The biaxial strain in the (0001) plane is adjusted until the volume per atom of NiPt (R-3m) lies within 0.02 Å³ of 13.07 Å³. Each run uses MEAM as implemented in LAMMPS 22 Jul 2025. Runs could be carried out at -1, 0, +1 and +2 % and at no other setting.

The first run, at 0 %, gives 13.19 Å³.

It is known that stretching a crystal usually gives it more volume. With the current value too high, this fixes the side on which the next setting lies. The run at -1 % gave 13.07 Å³. With this result, the target of 13.07 Å³ is met within the tolerance. The search is complete.